Dependence of the minimum direct gap of InSe (P-6m2) on biaxial strain in the (0001) plane

The biaxial strain in the (0001) plane at which the minimum direct gap of InSe (P-6m2) reaches 0.57 eV, within 0.04 eV, is sought by calculations with r2SCAN+D4 in VASP 6.6.1. The calculations were performed on structures relaxed in advance with r2SCAN+D3(BJ). Runs are possible only at the following settings: -1.2, 0, +1.2 and +2.4 %.

The search is started at 0 %, where 0.82 eV is obtained. This is too high, and one run does not show which way to go, so a second run is made at +2.4 %. It gives 0.35 eV. The last two runs, joined by a straight line, point to about +1.3 %. The nearest setting that can be used is +1.2 %, where 0.58 eV is found. This lies within the tolerance of the target, and the search is stopped here.